This search looks for the strain along [110] under uniaxial stress at which the volume per atom of AlN (rock salt) comes to 8.15 Å³, to within 0.01 Å³. SCAN+rVV10 calculations, run in VASP. We can compute at -3, -2, -1 and 0 %, and at no setting in between.

Run 1: -3 %, result 7.98 Å³. As stretching a crystal usually gives it more volume, a value that is too low calls for a step toward -1 %. That run gives 8.09 Å³. Straight-line estimate: +0.1 %. Next run at 0 %, the nearest available, returns 8.15 Å³. That meets the target of 8.15 Å³ within tolerance. Search closed after three runs.